We seek the biaxial strain in the (110) plane at which the band gap of Cs3Sb (Fm-3m) comes to 0.506 eV, within 0.008 eV. Each run is a calculation with PBE in VASP. Calculations can be run only at the settings 0, +0.8, +1.6 and +2.4 %.

We begin at 0 %. The result is 0.608 eV. With the first run at the edge of the range and its value too high, one side of the range is closed. The next run is at +0.8 %. Its value is 0.566 eV. A linear estimate from the last two runs puts the target near +1.94 %. We run at +1.6 %, the closest available setting, and obtain 0.524 eV. A further step in the same direction is needed. The run at +2.4 % gives 0.483 eV. Between the neighbouring settings +1.6 % and +2.4 %, the result passes the target of 0.506 eV. Neither setting comes within the tolerance. The closest value belongs to +1.6 % and is 0.524 eV. An estimate by straight-line interpolation gives about +1.95 % for the target.